**Density of TiSiO4 (Pmmm) as a function of biaxial strain in the (001) plane**

For TiSiO4 (Pmmm), the density depends on the biaxial strain in the (001) plane. Using rigid-ion Morse in LAMMPS, we search for the biaxial strain in the (001) plane that gives 4.185 g/cm³, within 0.008 g/cm³. Consider only -3, -2, -1 and 0 %, since runs at any other setting are not possible here.

The run at 0 % returns 4.125 g/cm³. The current result is too low. It is known that stretching a crystal usually lowers its density. The search therefore moves to −2 %, which gives 4.237 g/cm³. The line through the two most recent results meets the target at roughly −1.1 %. Rounded to an available setting, this is −1 %, giving 4.180 g/cm³. This lies within the tolerance, and the search ends.

For reference, every run is collected in the following table, in order of execution.

| strain (%) | density (g/cm³) |
|---|---|
| 0 | 4.125 |
| −2 | 4.237 |
| −1 | 4.180 |